Search over share of Sb replaced by P for a target bulk modulus in AlSb (zinc blende)

At which share of Sb replaced by P does the bulk modulus of AlSb (zinc blende) reach 47 GPa, within 2 GPa? Calculations with PET-OMAD-S in UPET 0.3.1 answer this. Sampling is restricted to 0, 25, 50, 75 and 100 %, with nothing in between.

The search begins at 25 %, with a result of 57 GPa. Since the value is too high and a single run cannot tell the direction, 50 % is tried next, giving 65 GPa. Since the last step moved away from the target, the next run is at 0 % on the other side, giving 47 GPa. This falls within the tolerance, so the search for 47 GPa ends with three runs.